A crystal with a chosen density of states near the Fermi level among films that contain vanadium

Aim: find which of 17 films that contain vanadium has a density of states near the Fermi level of 1.28 states/eV per atom, within 0.04 states/eV per atom. The density of states near the Fermi level is calculated with PBE in GPAW, one candidate at a time.

For each candidate, earlier calculations provide the mean nearest-neighbour distance. These values are listed below.

| candidate | crystal structure | film | mean nearest-neighbour distance (Å) |
|---|---|---|---|
| VCo2NiSi2(100) | Pmn2_1 | 5.4 Å | 2.28 |
| VO2(100) | – | 9 Å, O at the surface | 1.85 |
| NbVC2(10-10) | R-3m | 3.5 Å | 2.04 |
| VPt2(001) | Immm | 4.2 Å | 2.74 |
| V2Cr3B5(001) | – | 7 Å, V at the surface | 1.95 |
| VB(001) | Cmcm | 5.9 Å | 1.96 |
| TaVSe4(100) | Cmmm | 8.7 Å | 2.45 |
| VW2Si2Ge(110) | – | 9 Å, V at the surface | 2.57 |
| VAl3(100) | I4/mmm | 9.4 Å | 2.66 |
| TiVSi4(010) | P2_1/m | 3.6 Å | 2.44 |
| NbV(100) | Cmmm | 8.0 Å | 2.58 |
| V2WGe6(001) | C222 | 19.9 Å | 2.56 |
| TiVSi3Ge(100) | C2 | 6.3 Å | 2.52 |
| V2BC(110) | P4/mmm | 4.2 Å | 2.07 |
| VW2Si6(001) | Fmmm | 6.8 Å | 2.52 |
| TiVO4(010) | Cmmm | 13.2 Å | 1.88 |
| Ta2VC3(001) | Immm | 18.6 Å | 2.15 |

Earlier data on films that contain vanadium: mean nearest-neighbour distance and density of states near the Fermi level mostly rise together. So a larger mean nearest-neighbour distance points to a higher density of states near the Fermi level. This guides the selection. TiVSi4(010) is calculated first. The density of states near the Fermi level is 0.56 states/eV per atom. The last result is too low, so the search moves to a larger mean nearest-neighbour distance. VPt2(001) (2.74 Å) gives 1.88 states/eV per atom. A straight line through the last two results puts the target at a mean nearest-neighbour distance of about 2.60 Å. Of the candidates left, NbV(100) comes nearest with 2.58 Å, and it gives 1.29 states/eV per atom. It meets the target of 1.28 states/eV per atom within the tolerance. The search stops after three runs.